So for SiCO4 (Cmmm), we're looking for the pressure where the mean nearest-neighbour distance comes out at 1.634 Å, within 0.001 Å. The runs are PBE+D3(BJ), done in Quantum ESPRESSO 7.5. We can't pick any setting we like. We can run at 0, 2, 4 and 8 GPa, and only there.

The first run is at 0 GPa, and it gives 1.621 Å.
The first run used the extreme setting. Its value came out too low. That leaves one direction. We try 2 GPa and get 1.624 Å.
The straight line through the last two results reaches the target near 8.7 GPa. So next is 8 GPa, the closest we have. That gives 1.634 Å.
That is inside the tolerance. We end the search after three runs.